This section traces a search for the strain along [0001] under uniaxial stress at which the uniaxial stress of Ti3Nb2CN4 (R3m) equals 8.16 GPa, within 0.70 GPa, based on PBEsol calculations performed in VASP. No settings other than -2, -1, +1 and +2 % were considered in the runs.

The search opens with a run at −2 %, which gives −6.96 GPa. The current value is too low, and the physics offers a clear guide here: more stretching needs more tensile stress. Following this, the search turns to −1 %, where the value is −3.63 GPa. From a linear estimate based on the last two runs, the target should lie near +2.5 %. A run at the nearest available setting, +2 %, gives 7.72 GPa. That result is close enough to the target, so no further runs are needed. In total the search took three runs.